### On the biaxial strain in the (0001) plane required for a prescribed volume per atom of LiNbO3 (R3c)

The target is a volume per atom of 10.764 Å³ for LiNbO3 (R3c), within 0.020 Å³. The corresponding biaxial strain in the (0001) plane is located by a sequence of PBE calculations in Quantum ESPRESSO. Calculations can be carried out only at -1.5, -0.75, 0, +0.75 and +1.5 %.

A first calculation at +1.5 % gives 11.115 Å³.

The current value is too high. It is known that stretching a crystal usually gives it more volume. The search therefore moves to +0.75 %, which yields 10.993 Å³.

The straight line through the two most recent results meets the target at roughly -0.66 %. At -0.75 %, the nearest setting that can be used, the calculation gives 10.757 Å³.

This value meets the target of 10.764 Å³ within the tolerance, and no further run is needed.